Finding the biaxial strain in the (001) plane at which SnO2 (rutile) reaches a set volume per atom

The aim is the biaxial strain in the (001) plane at which the volume per atom of SnO2 (rutile) comes to 12.331 Å³, within 0.030 Å³. The runs use PBE in CP2K 2026.2. The accessible settings are limited to -3, -2, -1 and 0 %.

At 0 %, the first run yields 12.834 Å³. The current value is too high, and stretching a crystal usually gives it more volume. This points to -1 % as the next setting. It gives 12.662 Å³. The linear estimate from the last two runs is about -2.9 %. The closest setting available is -3 %, which gives 12.334 Å³. The value falls within the tolerance, and no further runs are needed.